Among 11 crystals that contain sulfur, we look for one with an effective electron mass of 0.115 mₑ, to within 0.010 mₑ. Candidates are calculated one after another with PBEsol in Quantum ESPRESSO 7.5.

For each candidate, the band gap is already available from previous calculations:

```
candidate          band gap (eV)
BeAg2GeS4 (I-4)             1.34
K2Hg3Ge2S8 (C2)             1.44
ZnIn2S4 (spinel)            1.28
Mg2SeS (R3m)                2.60
Zn4Te3S (Cm)                0.61
CsInP2S6 (Imm2)             1.34
BaHfSO2 (P4/mmm)            2.08
Zn3Cd2S5 (R3m)              1.33
Zn3Be2Se2S3 (R3m)           2.01
ZnBeS2 (P-6m2)              2.05
Na6LiCuS4 (C2/m)            2.08
```

In earlier results for crystals that contain sulfur, the band gap and the effective electron mass mostly rise together: a larger band gap, a larger effective electron mass. This trend guides the search among the candidates.

The first candidate is ZnBeS2. Its effective electron mass comes out at 0.257 mₑ. The last result is too high, so the next candidate has a smaller band gap: K2Hg3Ge2S8, with 1.44 eV. It gives 0.386 mₑ. The rule of thumb fails for K2Hg3Ge2S8, whose result moved away from the target. So the band gap is not sufficient as a guide, and the search proceeds. To lower the result, Zn4Te3S is taken next, with a smaller band gap of 0.61 eV. It gives 0.117 mₑ. This crystal meets the target 0.115 mₑ within the tolerance, so it is the one sought. The search ends after three runs.